Which of 12 crystals that contain bismuth has a shear modulus of 46 GPa, within 1 GPa? We calculate the shear modulus for one candidate at a time with MACE-MPA-0+D3(BJ) in MACE 0.3.16. For each candidate, the formation energy is available from previous calculations and is listed below.

```
candidate,structure,formation energy (eV/atom)
Bi2IBrO2,P4mm,-1.3791
BiAsTe2S,R3m,-0.1765
GeBiTe3,P-31m,-0.1567
Bi4AsTe4Cl,C2/m,-0.2756
Bi2Sb2Te3S3,C2/m,-0.2807
LaGaBi2O6,R3,-2.0883
CuSiBiS,R3m,-0.0494
ScAlBi2O6,P-6m2,-2.3512
Bi2Sb2Te3Se3,Pm,-0.2752
Bi4TeSe2S3,P2/m,-0.3928
Bi2Te3,R-3m,-0.2542
AgBiAsI,R3m,-0.1669
```

For crystals that contain bismuth, earlier results suggest that the shear modulus is mostly lower where the formation energy is higher. We let this guide the search. For the first candidate, BiAsTe2S, the calculation gives 13 GPa. To bring the result up, we choose ScAlBi2O6, whose formation energy is lower at -2.3512 eV/atom. The calculation gives 45 GPa. This crystal meets the target of 46 GPa within the tolerance, which ends the search after two runs.